Which of 8 crystals of the WC type gives a bulk modulus of 111.68 GPa? We accept results within 10.00 GPa. Calculations use r2SCAN in VASP, one candidate at a time. For each candidate, the volume per atom is known from earlier calculations. The table lists these values.

```
candidate  volume per atom (Å³)
AuPt                     16.428
WN                       10.158
CdAu                     19.159
MoN                      10.101
NbC                      11.592
TiN                       9.823
TaP                      15.805
MoP                      14.419
```

The choice is guided by earlier results for crystals of the WC type. They show that a larger volume per atom mostly comes with a lower bulk modulus.

The search begins with TiN, which gives 262.57 GPa.

This is too high. So we pick a crystal with a larger volume per atom: MoP, at 14.419 Å³. It gives 229.85 GPa.

Since the value is too high, we look for a larger volume per atom. CdAu has 19.159 Å³. It gives 84.65 GPa.

Too low. We move to a smaller volume per atom and try AuPt (16.428 Å³). The result is 206.90 GPa.

The search has stopped without a match. Going by the results so far and the search rule, the wanted crystal should have a volume per atom between 16.428 Å³ and 19.159 Å³. None of the untried candidates falls in that range. The closest result was CdAu's, at 84.65 GPa.